The task is to find which of 10 point defects in crystals that contain arsenic has a defect formation energy of 2.48 eV, within 0.06 eV. Single-candidate runs with MACE-MPA-0+D3(BJ) in MACE 0.3.16 are used. The candidates and their maximum shift of a host atom, taken from earlier calculations:

```
candidate     crystal structure                                                                     defect  max. shift of a host atom (Å)
Al4BAs5                     R3m                          As-on-Al antisite (site 2 of 4), cell of 40 atoms                          0.113
In2AsP                      R3m                                          As interstitial, cell of 29 atoms                          1.244
Al3In2SbAs4                 R3m                                 As vacancy (site 3 of 4), cell of 29 atoms                          0.546
Ga2AsP                    P-4m2  P-on-Ga antisite, +1% biaxial strain in the (001) plane, cell of 32 atoms                          0.081
Al2BAs3                    P3m1                                 Al vacancy (site 2 of 2), cell of 23 atoms                          0.368
Al2SbAs                     R3m                                           H interstitial, cell of 29 atoms                          0.426
Li3As                    P6/mmm                                 Li vacancy (2-fold site), cell of 31 atoms                          0.071
Ga2In3Sb2As3                R3m                As-on-In antisite (next to 1 As and 3 Sb), cell of 30 atoms                          0.159
Al2InAs3                   P3m1                                 Al vacancy (site 2 of 2), cell of 23 atoms                          2.067
GaInAs2                   P-4m2                                               As vacancy, cell of 31 atoms                          0.685
```

The selection uses a trend seen in earlier results for point defects in crystals that contain arsenic: a larger maximum shift of a host atom mostly comes with a higher defect formation energy.

Run 1: the Al vacancy in Al2BAs3, defect formation energy 2.25 eV.

Too low. Moving to a larger maximum shift of a host atom, the As vacancy in Al3In2SbAs4 (0.546 Å) is calculated next and gives 1.97 eV.

With the As vacancy in Al3In2SbAs4 the result moved away from the target. The dependence on maximum shift of a host atom is only approximate, and further candidates are tried. Since the result falls short of the target, the search turns to the As interstitial in In2AsP, whose maximum shift of a host atom is larger, at 1.244 Å. Its result is 2.11 eV.

Since the result falls short of the target, the search turns to the Al vacancy in Al2InAs3, whose maximum shift of a host atom is larger, at 2.067 Å. Its result is 2.48 eV.

This crystal satisfies the tolerance for the target value 2.48 eV, which ends the search after four runs.